The aim is to find, among 13 crystals of space group R3m, a crystal whose elastic constant C33 is 118.69 GPa, to within 10.00 GPa. Candidates are calculated one after the other using PET-OMAD-S in UPET 0.3.1. The volume per atom of each candidate comes from earlier calculations and is collected in the following table.

| candidate | volume per atom (Å³) |
|---|---|
| Al3Ga2As5 | 22.8 |
| Cd4Hg4Te3Se4S | 30.2 |
| VWPC | 11.9 |
| Si7GeSn2 | 22.9 |
| Cd2TeSe | 31.1 |
| LiAlS2 | 19.4 |
| TaVSiC | 12.5 |
| HfTi3CN3 | 10.0 |
| Cd2AsCl | 29.0 |
| Ga2In2Sb3As | 30.0 |
| YSc4In2N7 | 12.0 |
| Bi4SbAs3 | 28.8 |
| Ti2TaNbN4 | 9.9 |

In earlier results for crystals of space group R3m, the ones with a larger volume per atom mostly had a lower elastic constant C33. This serves as a guide for the search. The first crystal calculated is HfTi3CN3. Its elastic constant C33 is 435.82 GPa. Too high. Moving to a larger volume per atom, the next choice is Bi4SbAs3 (28.8 Å³), which yields 49.58 GPa. Drawing a straight line through the two latest results, the target should lie near a volume per atom of 25.4 Å³. The closest remaining candidate is Si7GeSn2 (22.9 Å³), which yields 137.72 GPa. After three runs, the search ends without a match. The results so far and the rule that guided the search point to a volume per atom between 22.9 Å³ and 28.8 Å³, but none of the untried candidates falls in that range. The closest result was that of Si7GeSn2, at 137.72 GPa.